## Finding the right share of Ca replaced by Mg for a target volume per atom in CaO (rock salt)

For CaO (rock salt), I searched for the share of Ca replaced by Mg that sets its volume per atom to 12.751 Å³, within 0.200 Å³, using PBEsol in VASP 6.6.1. I could only run the calculations at 0, 25, 50, 75 and 100 %, so the answer has to come from those settings.

At 100 %, the result is 9.325 Å³. Because I had started at an extreme setting and fallen short, there was only one direction left to go. I moved to 50 % and obtained 11.705 Å³. A straight line through the last two runs reaches the target at about 28 %. The nearest setting available is 25 %, and it gives 12.670 Å³. That result lies within the tolerance, so three runs were all it took.